Among 16 crystals that contain aluminium, the aim is a minimum direct gap of 4.559 eV (tolerance 0.100 eV). Candidates are calculated one by one using r2SCAN in VASP. The crystal structures were relaxed beforehand with PBEsol. The following table gives the known mean atomic mass of every candidate.

| candidate | mean atomic mass (u) |
|---|---|
| Y3Sc2AlN6 (Cm) | 39 |
| LaScAl2O6 (P-3m1) | 33 |
| AlPb2SbO6 (P4/mmm) | 66 |
| AlBN2 (R3m) | 16 |
| AlGaCu2O4 (P-3m1) | 36 |
| AlGaSe3 (R-3c) | 67 |
| YAlInN3 (P4mm) | 45 |
| Sc2AlIn2N5 (R3m) | 42 |
| CdAl2O4 (Imma) | 33 |
| Al2GaInP4 (R3m) | 45 |
| GaAlN2 (P4/mmm) | 31 |
| AlInCu2O4 (C2/m) | 42 |
| Al3Ga2Sb2As3 (Cm) | 69 |
| Al5InN6 (P2/m) | 28 |
| Al2GaSb3 (P3m1) | 81 |
| Al2AsP (I-42d) | 40 |

Earlier results for crystals that contain aluminium show that a higher mean atomic mass mostly goes with a smaller minimum direct gap, which guides the choice of candidates. The first candidate is Al2GaSb3, with a minimum direct gap of 0.878 eV. Too low: the next candidate needs a lower mean atomic mass. CdAl2O4, at 33 u, yields 2.825 eV. This is too low, so a crystal with a lower mean atomic mass follows: AlBN2, with 16 u. It gives 4.540 eV. After three runs, this crystal is identified as the one sought.